For W2Se3S (single layer), the biaxial strain in its plane is varied until the mean nearest-neighbour distance comes to 2.486 Å within 0.001 Å. Runs use LAMMPS with Stillinger-Weber. Calculations can be run at 0, +0.5, +1 and +2 % and at no other settings.

At 0 %, the first calculation gives 2.458 Å.

It is known that stretching a crystal usually moves its atoms apart. As the value so far is too low, +0.5 % is chosen next and yields 2.465 Å.

The linear estimate from the last two runs is about +2.00 %. The next run uses the nearest available setting, +2 %, and gives 2.486 Å.

With this result inside the tolerance, the search for 2.486 Å is complete.

The complete list of runs, in chronological order, is as follows.

```
strain (%)  mean nearest-neighbour distance (Å)
0                                         2.458
0.5                                       2.465
2                                         2.486
```